This search looked for a crystal among 9 crystals of space group C2/m whose net spin moment per atom came to 1.12 μB within 0.04 μB, calculating each candidate in turn with PBEsol in Quantum ESPRESSO 7.5.

The density of states near the Fermi level of each candidate was known from earlier calculations and is listed in the table below.

```
candidate  DOS within 0.2 eV of the Fermi level (states/eV per atom)
FeNi                                                            0.84
CoNi2Cu                                                         1.03
FeNi3                                                           1.18
Ni3Pd2                                                          1.57
MgCo3O4                                                         0.72
AlRuSb2O6                                                       0.34
LiNiO2                                                          0.34
V3Se4                                                           0.55
AlFeBi2O6                                                       0.29
```

Among crystals of space group C2/m, a higher density of states near the Fermi level had mostly gone with a larger net spin moment per atom in earlier results, and the candidates were chosen accordingly.

First, FeNi was calculated, giving 1.61 μB. A result that high called for a lower density of states near the Fermi level. The next candidate, AlRuSb2O6, with a density of states near the Fermi level of 0.34 states/eV per atom, gave 0.07 μB. A linear estimate through the last two results suggested a density of states near the Fermi level near 0.68 states/eV per atom. The nearest remaining candidate, MgCo3O4 at 0.72 states/eV per atom, yielded 1.12 μB. The result matched the target of 1.12 μB within the tolerance, so this crystal was the one sought.